The aim is to find the biaxial strain in the (0001) plane at which the minimum direct gap of W2Mo2Se7S (P3m1) reaches 1.280 eV, within 0.009 eV. Calculations with GFN1-xTB in tblite are used. Only the settings -1.5, -1, -0.5 and 0 % are accessible to the calculations.

The first run, at 0 %, gives 1.095 eV. With the value of the first run too low at the extreme setting, the search can proceed in one direction only. It continues with −1 %, giving 1.212 eV.

A linear estimate from the last two runs gives about −1.58 %. The closest setting available is −1.5 %, which yields 1.274 eV. This satisfies the target within tolerance, and the search ends.